At which biaxial strain in the (010) plane does the effective hole mass of Ba3B2As4 (P2_12_12_1) come to 1.18 mₑ, within 0.06 mₑ? This is answered with PBE in CP2K. These calculations start from structures relaxed with PBEsol. The calculations cover only the settings -2, -1, 0, +1 and +2 %.

A first run is made at -2 %. The result is 0.87 mₑ.

The opening run used the extreme setting at one end. Its result was too low. So the search moves inward to 0 %. This gives 1.34 mₑ.

By a linear estimate from the last two runs, the target lies at about -0.7 %. The next run is at -1 %, the closest setting. It gives 1.17 mₑ.

With this, the target is reached. Three runs were needed in total.